We searched for the biaxial strain in the (001) plane that brings the mean nearest-neighbour distance of MnFeNiPt (Pmm2) to 2.584 Å within 0.001 Å, calculating each setting with PBE in the unnamed plane-wave code. The available runs are restricted to -1.5, -1, -0.5 and 0 %, and intermediate settings were not computed.

The search began at -0.5 %, where the value is 2.597 Å. Given that stretching a crystal usually moves its atoms apart, a value that is too high points toward -1.5 %, and the run there gave 2.584 Å. The target, 2.584 Å, is thus reached within the tolerance after two runs, and the search ends.